We look among 12 crystals of space group P4/mmm for one whose density of states near the Fermi level is 1.77 states/eV per atom, to within 0.05 states/eV per atom. Each candidate is calculated separately with PBEsol+SOC in FLEUR. Structure relaxation was done separately, with r2SCAN.

The table lists the known mean atomic mass of each candidate.

| candidate | mean atomic mass (u) |
|---|---|
| Zr2TiIn | 86 |
| TiTaAl6 | 49 |
| Pt3Ir | 194 |
| Zr2TiAl | 64 |
| Pt3Rh | 172 |
| Al3Pt | 69 |
| MgZr2Ti | 64 |
| GaAu5P | 155 |
| TiGa3 | 64 |
| Al2SbP | 52 |
| Al3Co | 35 |
| TaAl6Cu | 51 |

Earlier results for crystals of space group P4/mmm show that those with a higher mean atomic mass mostly have a higher density of states near the Fermi level. That guides the choice here.

1. Al3Co first. Its density of states near the Fermi level is 0.45 states/eV per atom.
2. Since that is too low, we pick a crystal with a higher mean atomic mass, namely Pt3Rh at 172 u. It gives 1.77 states/eV per atom.

This is the crystal that was sought, with a value matching 1.77 states/eV per atom.